**Search over strain along [0001] under uniaxial stress for a chosen minimum direct gap of YAl3O6 (R3)**

Target: a minimum direct gap of 5.92 eV for YAl3O6 (R3), within 0.01 eV. Calculations with r2SCAN in GPAW 26.7.0 search over strain along [0001] under uniaxial stress. Available settings for runs: 0, +0.8, +1.6 and +2.4 %, and none in between.

The first run, at +1.6 %, gives 6.03 eV.

Too high so far. With a single run the direction is unknown, so 0 % is tried next: 5.92 eV. That meets the target of 5.92 eV within tolerance. The search stops here, after two runs.